For TiSiC2 (P3m1), we seek the biaxial strain in the (0001) plane at which the minimum direct gap equals 1.499 eV within 0.008 eV, using r2SCAN calculations in the unnamed code. For reference, the available settings are -1, 0, +1 and +2 %, and no others.

The first run, at 0 %, gives 1.394 eV. The first value falls short of the target. A second run at +2 % shows the direction of change and gives 1.505 eV.

This falls within the tolerance, so the search is complete. An interpolation between the runs places an exact value of 1.499 eV at roughly +1.89 %.